The maximum zone-centre phonon frequency without LO shift of crystals that contain niobium and a search for a chosen value

Among 9 crystals that contain niobium, I searched for the one whose maximum zone-centre phonon frequency without LO shift is 507 cm⁻¹, with a tolerance of 20 cm⁻¹. I calculated the maximum zone-centre phonon frequency without LO shift for each candidate in turn using HSE06 in the unnamed code.

The following table shows the mean nearest-neighbour distance of the candidates, as known from earlier calculations.

| candidate | mean nearest-neighbour distance (Å) |
|---|---|
| NbCu6Mo (P4/mmm) | 2.5543 |
| Nb2PtSi2 (Immm) | 2.4724 |
| TaNbGe (I4/mmm) | 2.6601 |
| Hf2NbN (Cmmm) | 2.1932 |
| NbAl5Ir2 (I4/mmm) | 2.5857 |
| NbGe2 (I4/mmm) | 2.7587 |
| LiNbO3 (R3c) | 1.9055 |
| NbAu3 (P4/mmm) | 2.8880 |
| Ti3NbGe2 (I4mm) | 2.6322 |

Among crystals that contain niobium, a larger mean nearest-neighbour distance mostly goes with a lower maximum zone-centre phonon frequency without LO shift, according to earlier results. This helped me decide which candidate to try.

The first candidate I calculated was LiNbO3, and its maximum zone-centre phonon frequency without LO shift came out as 915 cm⁻¹.

This was too high, so I chose a crystal with a larger mean nearest-neighbour distance next: Nb2PtSi2, whose mean nearest-neighbour distance is 2.4724 Å. It gave 518 cm⁻¹.

So this is the crystal I was searching for, and I stopped at this point.